For SrO (rock salt), the share of Sr replaced by Ba that gives a band gap of 3.14 eV, within 0.07 eV, is sought with LDA calculations in Quantum ESPRESSO 7.5. The search is limited to runs at 0, 25, 50, 75 and 100 %.

The search starts at 75 % and gets 1.83 eV. This is below the target. To find the direction, a second run follows at 25 %, giving 2.16 eV. Not far enough yet. Continuing to 0 % gives 3.13 eV. This is within tolerance of the target, 3.14 eV, and the search ends after three runs.